## In search of the right pressure: the density of states near the Fermi level of Y (hcp)

At which pressure does the density of states near the Fermi level of Y (hcp) come to 1.783 states/eV per atom, within 0.008 states/eV per atom? I tried to answer this with PBEsol calculations in GPAW. Only the following settings could be computed: 0, 1.5, 3, 4.5 and 6 GPa.

My first run, at 0 GPa, gives 1.944 states/eV per atom. At the edge of the available range, the first setting gives a value above the target. The search is thus restricted to one side. Setting 3 GPa is tried next and yields 1.884 states/eV per atom. The last step helped but was not enough. Going on to 6 GPa, I obtained 1.785 states/eV per atom. This falls within the tolerance, and I stopped there.